At which share of O replaced by S does the density of MgO (rock salt) reach 3.00 g/cm³, within 0.05 g/cm³? Calculations with revTPSS in VASP 6.6.1 are used to find out. For this, the options are 0, 25, 50 and 100 %, with nothing outside that list.

The first run, at 25 %, gives 3.11 g/cm³. That is above the target, and a single run does not show which way to move, so a second run is made at 50 %. It gives 2.87 g/cm³. None of the available settings works. Results for 25 % and 50 % lie on either side of 3.00 g/cm³, and there is no setting in between. Of the two, 25 % is closer at 3.11 g/cm³, and a straight-line estimate reaches 3.00 g/cm³ at about 36 %.